We look for the pressure that gives WO3 (P6/mmm) a mean nearest-neighbour distance of 1.928 Å, within 0.001 Å. Each run is a MACE-MPA-0 calculation in MACE 0.3.16. The available settings are 0, 1.5, 3 and 6 GPa. No other values can be used.

We start at 0 GPa. The result is 1.933 Å. With 1.5 GPa we get 1.928 Å. We chose this setting because the last value was too high and pressure usually brings the atoms closer together. This is within the tolerance, so the search ends.